## Finding the strain along [11-20] under uniaxial stress at which GaIn2SeS3 (P3m1) reaches a chosen mean nearest-neighbour distance

Using VASP with r2SCAN+D3(BJ), several runs were made to find the strain along [11-20] under uniaxial stress at which GaIn2SeS3 (P3m1) has a mean nearest-neighbour distance of 2.4538 Å, allowing a difference of 0.0005 Å. Calculations can only be carried out at the following settings: 0, +1.5, +3 and +4.5 %.

Starting at 0 %, the calculated value is 2.4529 Å. Because stretching a crystal usually moves its atoms apart, and the value at this point is too low, it makes sense to move to +1.5 %. This run gave 2.4554 Å. The search ends without a match. The results for 0 % and +1.5 % bracket the target of 2.4538 Å, but both are outside the tolerance, and there is no setting between them. The nearest result is 2.4529 Å, from 0 %. Drawing a straight line between the two results gives an estimate of about +0.5 % for the target.